Protocol: the biaxial strain in the (001) plane needed for a target mean nearest-neighbour distance of V3Ge (Pm-3n)

Using VASP with r2SCAN, I determine at which biaxial strain in the (001) plane the mean nearest-neighbour distance of V3Ge (Pm-3n) is 2.33 Å, to within 0.01 Å. I can run the calculations only at the following settings: -4.5, -3, -1.5 and 0 %.

My first calculation is at 0 %, with a result of 2.44 Å. The result so far is too high. Since stretching a crystal usually moves its atoms apart, I move to -3 %, which gives 2.36 Å. A straight line through the last two runs reaches the target at about -4.1 %. The nearest available setting is -4.5 %, which gives 2.33 Å. With this the target is met, and I close the search after three runs.